To find a crystal with a degree of spin polarisation near the Fermi level of 28.1 % (within 3.0 %) among 12 crystals of space group F-43m that contain iron, I ran r2SCAN calculations in VASP, one candidate after another. Bear in mind that the structures were relaxed with a different method, PBEsol, before these runs.

The mean atomic mass of each candidate, which was already available, is shown in the table that follows.

| candidate | mean atomic mass (u) |
|---|---|
| MnFeCoGe | 60.6 |
| MnGaFeCo | 59.9 |
| YZrFe4 | 67.3 |
| CrFeCoGe | 59.9 |
| FeCoNi2 | 58.0 |
| YNbFe4 | 67.5 |
| GdScFe4 | 70.9 |
| VAlFeCo | 48.2 |
| MnFeCoSn | 72.1 |
| FePd2Pt | 115.9 |
| MnInFeCo | 71.1 |
| YHfFe4 | 81.8 |

Earlier results for crystals of space group F-43m that contain iron show that those with a higher mean atomic mass mostly have a lower degree of spin polarisation near the Fermi level, and I used that to guide the choice.

I started with MnGaFeCo, which came out at 37.7 %.

Since the result is above the target, I picked YNbFe4, whose mean atomic mass is higher, at 67.5 u. It came out at 1.5 %.

A straight line through the last two results puts the target at a mean atomic mass of about 61.9 u. Of those left, MnFeCoGe comes nearest with 60.6 u, and it gave 82.8 %.

Fitting a straight line to the last two results gives a mean atomic mass of 65.2 u or so for the target. Among the rest, YZrFe4 is closest at 67.3 u, and its value came to 28.9 %.

So this is the crystal in question, and the search ended after four runs.